# Biaxial strain in the (0001) plane required for a target mean nearest-neighbour distance in InN (wurtzite)

At which biaxial strain in the (0001) plane does the mean nearest-neighbour distance of InN (wurtzite) come to 2.1325 Å, within 0.0010 Å? Calculations with PBEsol in GPAW answer this. Only the settings -2.25, -1.5, -0.75 and 0 % can be used for the calculations.

The search begins at 0 %. The result is 2.1532 Å. The value so far is too high. Since stretching a crystal usually moves its atoms apart, the next run moves to -1.5 %, which gives 2.1386 Å. A straight line through the last two runs reaches the target at about -2.13 %. The nearest available setting is -2.25 %, which gives 2.1318 Å. With this result inside the tolerance, the search for 2.1325 Å is complete after three runs.

The table below lists every run described above, in the order in which they were carried out.

```
strain (%)	mean nearest-neighbour distance (Å)
0	2.1532
-1.5	2.1386
-2.25	2.1318
```